Target volume per atom of NaVO2 (C2/m): scan over biaxial strain in the (100) plane

The task was to find the biaxial strain in the (100) plane at which the volume per atom of NaVO2 (C2/m) reached 10.154 Å³, within 0.020 Å³. This was answered with calculations using r2SCAN+rVV10 in VASP 6.6.1. Runs were limited to 0, +0.8, +1.6 and +2.4 %, and the answer was sought among these settings only.

Starting at +2.4 %, the calculation returned 10.478 Å³.

The next setting followed from physics: stretching a crystal usually gives it more volume. As the value was too high, we ran +0.8 %, which gave 10.263 Å³.

A straight line through the last two runs reached the target at about -0.01 %. The nearest available setting was 0 %, which gave 10.154 Å³.

This met the requirement, and no further runs were made.